Our target is an effective hole mass of 0.653 mₑ for CaZn2CdO4 (Amm2), within 0.004 mₑ. We vary the biaxial strain in the (010) plane and calculate each setting with vdW-DF-C09 in SIESTA. At present the workflow accepts just the settings -1.5, 0, +1.5 and +3 %.

The first result is 0.642 mₑ, at 0 %.

Too low so far. To learn which way to go, we add a run at -1.5 %, which gives 0.651 mₑ.

That meets the tolerance, and the search for 0.653 mₑ ends here.